### Selecting among crystals of four elements by density of states at the Fermi level

Which of 8 crystals of four elements has a density of states at the Fermi level of 0.377 states/eV per atom, within 0.010 states/eV per atom? To answer this, the density of states at the Fermi level is calculated with LDA in FLEUR MaX-R8.1 for one candidate after another. Structural relaxation was done in advance with PBE, and these calculations start from the relaxed structures.

The known mean atomic mass of all candidates is listed below.

| candidate | mean atomic mass (u) |
|---|---|
| GaInCo2Cu2 (P-6m2) | 71.58 |
| TiNbPb2O6 (P4/mmm) | 65.12 |
| GaInNi2Cu2 (P-6m2) | 71.50 |
| GaInCu2Pd2 (P-6m2) | 87.41 |
| Sr2TiNbO6 (P4/mmm) | 41.20 |
| GaNi2Cu2Ag3 (Pmmm) | 79.73 |
| AlGaPN (Pmm2) | 35.42 |
| Zr2HfCN2 (P3m1) | 66.83 |

Since earlier results for crystals of four elements mostly pair a higher mean atomic mass with a higher density of states at the Fermi level, the mean atomic mass of each candidate serves as a guide to its density of states at the Fermi level. A first calculation for AlGaPN gives a density of states at the Fermi level of 0.032 states/eV per atom. Since the value is too low, the next choice is TiNbPb2O6, with a higher mean atomic mass of 65.12 u. The result is 0.254 states/eV per atom. A linear estimate puts the target at a mean atomic mass of about 81.58 u. Of the remaining crystals, GaNi2Cu2Ag3 comes closest with 79.73 u, and its calculation gives 0.312 states/eV per atom. This is too low, so the next candidate has a higher mean atomic mass: GaInCu2Pd2, whose mean atomic mass is 87.41 u. It gives 0.378 states/eV per atom. That value is close enough to 0.377 states/eV per atom, so this crystal is the one sought, found after four runs.